Matching a target electron affinity among films that contain aluminium

The question is which of the 15 films that contain aluminium reaches an electron affinity of 3.909 eV within 0.060 eV. Each candidate gets its own calculation with HSE06@PBE in GPAW. All calculations start from structures relaxed with PBE.

Earlier calculations provide the band gap of every candidate. The table shows them.

| candidate | crystal structure | film | band gap (eV) |
|---|---|---|---|
| Al3B2P5(100) | Imm2 | 7.2 Å | 1.68 |
| GaAlP2(100) | P-4m2 | 13.6 Å | 1.77 |
| AlInAsP(11-20) | R3m | 10.3 Å | 1.51 |
| Al2InSb3(11-20) | P3m1 | 4.5 Å | 1.89 |
| AlH3(010) | Pnnm | 7.4 Å | 4.07 |
| Al2InAs3(11-20) | P3m1 | 6.2 Å | 1.04 |
| Al2GaAs2P(100) | I-4m2 | 6.0 Å | 0.94 |
| Ga3AlN4(11-20) | P3m1 | 4.8 Å | 2.52 |
| AlP(110) | zinc blende | 7.8 Å | 2.18 |
| Al4GaAs2P3(100) | Imm2 | 5.9 Å | 1.06 |
| AlAs(110) | zinc blende | 8.1 Å | 1.83 |
| AlGa2InP4(010) | Cm | 4.0 Å | 2.78 |
| AlGa2In3N6(10-10) | P31m | 10.1 Å | 1.72 |
| AlGa2In3As3P3(10-10) | P31m | 18.5 Å | 1.28 |
| Al2AsP(11-20) | R3m | 6.0 Å | 1.01 |

Among films that contain aluminium, those with a larger band gap mostly have a smaller electron affinity. Earlier results show this. The search uses it. The search starts with Al2InSb3(11-20), whose electron affinity is 3.455 eV. The result lies below the target. Next is Al4GaAs2P3(100), with a smaller band gap of 1.06 eV. It gives 4.861 eV. The linear estimate from the last two results is a band gap of about 1.62 eV. Among the remaining candidates, Al3B2P5(100) is nearest, with 1.68 eV. The result is 4.289 eV. That is too high. The next candidate has a larger band gap. It is AlAs(110), at 1.83 eV, and it gives 3.942 eV. This crystal is the one sought. No further candidates need checking.